Which of 12 films with (110) faces comes to an ionisation energy of 4.71 eV, within 0.08 eV, was determined through successive PBE calculations in VASP 6.6.1, one candidate per run.

The candidates and their band gap, as known from earlier calculations, are set out below.

| candidate | crystal structure | film | band gap (eV) |
|---|---|---|---|
| Na2Se(110) | antifluorite | 19.4 Å | 1.91 |
| GeSn(110) | zinc blende | 6.5 Å, H-capped | 0.84 |
| Zn3Se2S(110) | – | 12 Å, S at the surface | 1.60 |
| Si(110) | diamond | 9.7 Å, H-capped | 1.08 |
| MgSe(110) | rock salt | 7.8 Å | 1.30 |
| VCrO4(110) | Cmcm | 13.9 Å | 0.21 |
| GdVO4(110) | I4_1/amd | 10.3 Å | 2.65 |
| Na2S(110) | antifluorite | 13.9 Å | 2.22 |
| YScInN3(110) | – | 10 Å, Y at the surface | 0.72 |
| SrCa2BiP(110) | – | 9 Å, Bi at the surface | 0.18 |
| CsKTe3(110) | Cmc2_1 | 20.8 Å | 0.58 |
| GaP(110) | zinc blende | 3.9 Å | 1.90 |

The choice was guided by earlier results for films with (110) faces, in which a larger band gap usually accompanied a higher ionisation energy.

1. The search begins with SrCa2BiP(110), which gives 3.57 eV.
2. The value being too low, the search turns to Si(110), which has a larger band gap (1.08 eV). Its calculated value is 4.74 eV.

This crystal is therefore the one that was sought, and the search ended there.